This memo tracks a search: for SrMg2N2 (P-3m1), what biaxial strain in the (0001) plane brings the density to 3.849 g/cm³ within 0.010 g/cm³? Each run uses PBE in VASP 6.6.1. The settings available for runs are -3.6, -2.4, -1.2 and 0 %, and only those.

We start at 0 % and get 3.717 g/cm³.

So far the result is too low. We know that stretching a crystal usually lowers its density, so that points to -2.4 % as the next setting. It gives 3.849 g/cm³.

That is inside the tolerance, so the search stops here after two runs.